Debye temperature of ScAs (rock salt) as a function of share of As replaced by P

We look for the share of As replaced by P that gives ScAs (rock salt) a Debye temperature of 506 K, to within 7 K. Each run is a PBEsol calculation in Quantum ESPRESSO 7.5. Each run must use one of the listed settings. These are 0, 25, 50, 75 and 100 %.

At 0 %, the first run gives 412 K.
The first run used the setting at one end of the range. Its result was too low. Only settings on one side remain, so 50 % comes next. It gives 470 K.
A straight line through the last two runs reaches the target near 81 %. The closest available setting is 75 %. It gives 506 K.
Close enough. The target of 506 K is reached, and the search ends after three runs.